# Tuning the volume per atom of WMo (Cmme) by biaxial strain in the (001) plane

At which biaxial strain in the (001) plane does the volume per atom of WMo (Cmme) reach 15.90 Å³, within 0.03 Å³? Calculations with PBE in SIESTA answer this. Calculations can be done at -1.5, -0.75, 0, +0.75 and +1.5 % and at no other setting.

The first value, obtained at +1.5 %, is 16.32 Å³. It is known that stretching a crystal usually gives it more volume. With the current value too high, the search continues at +0.75 %, which yields 16.18 Å³. A straight line through the two latest results crosses the target near −0.75 %. The closest available setting is −0.75 %, and it yields 15.92 Å³. The result lies close enough to 15.90 Å³, so the search stops after three runs.